**Looking among crystals of space group P6_3mc for a set minimum direct gap**

One at a time, 8 crystals of space group P6_3mc are calculated with PBE in GPAW 26.7.0 until one has a minimum direct gap of 0.56 eV, within 0.05 eV. Relaxation of the structures was done first, with r2SCAN. Each candidate's mean atomic mass is known beforehand. The values are as follows.

| candidate | mean atomic mass (u) |
|---|---|
| Zn3TeSe2 | 80 |
| Cd3TeSe2 | 104 |
| CsTaS3 | 82 |
| ZrC | 52 |
| ZnS | 49 |
| MgHgSe2 | 96 |
| PbS | 120 |
| Mg3TeSe2 | 60 |

Earlier results suggest a rule for crystals of space group P6_3mc. Those with a higher mean atomic mass mostly show a smaller minimum direct gap, and the next candidate is picked accordingly. The search starts with ZnS, whose minimum direct gap comes out at 2.16 eV. Too high. The next candidate should have a higher mean atomic mass, so Cd3TeSe2 (104 u) is tried. It gives 0.18 eV. Joining the last two points with a straight line gives a mean atomic mass near 93 u. MgHgSe2, with 96 u, is nearest among the rest and gives 0.27 eV. Too low. The next candidate should have a lower mean atomic mass, so CsTaS3 (82 u) is tried. It gives 0.54 eV. That result meets the target of 0.56 eV, and the search stops after four runs.